Question: which biaxial strain in the (001) plane gives TiTa3Nb2C3 (Cm) a density of 11.03 g/cm³, to within 0.02 g/cm³? Runs with VASP at the r2SCAN level settle it. No setting other than -1, 0, +1 and +2 % can be run.

The first run, at 0 %, gives 10.88 g/cm³.

The value so far is too low. Since stretching a crystal usually lowers its density, the next setting is -1 %, which gives 11.02 g/cm³.

That is within tolerance, so no further run is needed. The search took two runs.